To find the strain along [001] under uniaxial stress at which the density of Ir (fcc) is 22.418 g/cm³, within 0.030 g/cm³, I ran a series of calculations with PBEsol in the unnamed plane-wave code. Bear in mind that the calculations can be set up at 0, +1.2, +2.4 and +3.6 % and at no other settings.

My starting point was 0 %, and the result there was 22.721 g/cm³. The value so far was too high, and since stretching a crystal usually lowers its density, the next setting had to lie on the side that corrects this. I chose +2.4 %, which gave 22.470 g/cm³. The change was in the right direction, only too small, so I moved further to +3.6 %. That gave 22.341 g/cm³. No setting reached the target in the end. +2.4 % and +3.6 % are neighbours among the available settings, and 22.418 g/cm³ lies between their results, yet neither result falls within the tolerance. The closer of the two is +2.4 %, with 22.470 g/cm³, and a straight line between them reaches the target at about +2.9 %.